Among 12 films with (100) faces that contain arsenic, one was sought whose ionisation energy came to 4.973 eV, to within 0.020 eV. The candidates were calculated one by one with PBEsol, using Quantum ESPRESSO 7.5. Previous calculations supplied the mean nearest-neighbour distance of all candidates, which are set out in the following table.

```
candidate,crystal structure,film,mean nearest-neighbour distance (Å)
TaAs(100),I4_1md,3.4 Å,2.5146
Al3In2As5(100),I-4m2,6.2 Å,2.5006
Ca4SbAsO(100),I4mm,4.6 Å,2.5178
Ga2In3SbAs4(100),Imm2,4.2 Å,2.5109
Al3AsP2(100),–,"8 Å, As at the surface",2.3537
Ga3Sb2As(100),I-4m2,4.2 Å,2.5132
AlInAs2(100),Pmn2_1,8.3 Å,2.4881
GaInAs2(100),Pmn2_1,4.2 Å,2.4573
Ga5As3P2(100),Imm2,5.9 Å,2.3778
Al2BSbAs2(100),Imm2,5.8 Å,2.2326
Al2InSbAs2(100),Imm2,6.3 Å,2.5152
Al3GaInAs5(100),Imm2,8.1 Å,2.4596
```

Among films with (100) faces that contain arsenic, a larger mean nearest-neighbour distance had mostly gone with a lower ionisation energy in earlier results. The choice of candidates followed this trend. The first crystal calculated was AlInAs2(100). Its ionisation energy came out at 5.188 eV. The result exceeded the target, and a candidate with a larger mean nearest-neighbour distance was chosen, TaAs(100) at 2.5146 Å. This gave 4.978 eV. This crystal was therefore the one sought, and the search ended after two runs.